# Searching among films with (110) faces for a crystal with a chosen surface energy

The question here is which of 11 films with (110) faces has a surface energy of 0.361 J/m², within 0.090 J/m². The surface energy is calculated for one candidate at a time with PBEsol in GPAW.

Earlier calculations already provide the mean nearest-neighbour distance for every candidate, and these values are collected in the following table.

| candidate | crystal structure | film | mean nearest-neighbour distance (Å) |
|---|---|---|---|
| NiCu2(110) | fluorite | 11.4 Å | 2.3329 |
| TaAl(110) | P4/mmm | 9.9 Å | 2.7826 |
| ZrGeTe4(110) | Cmc2_1 | 7.7 Å | 2.7110 |
| GaSnTe2(110) | P4/mmm | 12.2 Å | 2.9329 |
| MnGa(110) | P4/mmm | 3.8 Å | 2.6111 |
| AlN(110) | zinc blende | 20.1 Å | 1.8782 |
| InBi(110) | zinc blende | 14.2 Å | 2.8934 |
| KCl(110) | CsCl type | 15.9 Å | 3.2089 |
| TiAl(110) | Pmmm | 9.5 Å | 2.7330 |
| AgSn2(110) | I4/mmm | 9.1 Å | 2.8778 |
| NbMo(110) | CsCl type | 11.3 Å | 2.7182 |

In earlier results for films with (110) faces, crystals whose mean nearest-neighbour distance is larger mostly have a surface energy that is lower, which serves as a guide for the selection.

Starting the search, ZrGeTe4(110) is calculated first and gives 0.629 J/m². Since the result lies above the target, a crystal with a larger mean nearest-neighbour distance is taken next: TaAl(110), at 2.7826 Å, which gives 2.273 J/m². Contrary to the rule of thumb, TaAl(110) lands further from the target, so the mean nearest-neighbour distance cannot be the only factor. The search goes on. Since the result lies above the target, a crystal with a larger mean nearest-neighbour distance is taken next: KCl(110), at 3.2089 Å, which gives 0.208 J/m². This is too low, so the next candidate should have a smaller mean nearest-neighbour distance. The choice is InBi(110), whose mean nearest-neighbour distance is 2.8934 Å, and it gives 0.334 J/m². With this value the crystal meets the requirement, and no further candidates need to be calculated.